I looked for the biaxial strain in the (10-10) plane at which Si3N4 (P6_3/m) has a band gap of 4.373 eV, allowing 0.010 eV either way, and used PBE+D3 in VASP for every run. The structures used here had already been relaxed with PBEsol. The available settings are -0.5, 0, +0.5 and +1 %. No runs are possible between or beyond these values.

The first run, at 0 %, gave 4.278 eV. The result lies below the target, but one run says nothing about the direction, so I added a run at −0.5 %. That gave 4.376 eV. Since this lies within the tolerance, no further runs were needed. The search took two runs in total. Interpolating between the runs, I estimate that exactly 4.373 eV would be reached at about −0.485 %.